Take LiCoO2 (R-3m). Which pressure gives it a volume per atom of 7.64 Å³, to within 0.03 Å³? We'll find out by running PBEsol in VASP 6.6.1. We can't pick any setting we like. We can run at 0, 5, 10 and 15 GPa, and only there.

The first run is at 0 GPa, and it gives 7.89 Å³. Our value is too high. Because pressure lowers the volume per atom, the next step is 5 GPa. It gives 7.66 Å³. This one is within the tolerance. So we are finished. It took two runs.